Finding the biaxial strain in the (0001) plane that gives Zn2CdHgSe4 (P3m1) the wanted mean nearest-neighbour distance

The task is to determine the biaxial strain in the (0001) plane that brings the mean nearest-neighbour distance of Zn2CdHgSe4 (P3m1) to 2.518 Å ± 0.001 Å, by calculations with PBEsol in Quantum ESPRESSO. Results can be obtained at 0, +1, +2 and +3 %, but not at intermediate settings.

The first run, at +3 %, gives 2.530 Å.

It is established that stretching a crystal usually moves its atoms apart. With the value so far too high, the search continues at +1 %. The result is 2.518 Å. With the target at 2.518 Å, the result falls within the tolerance. The search therefore stops.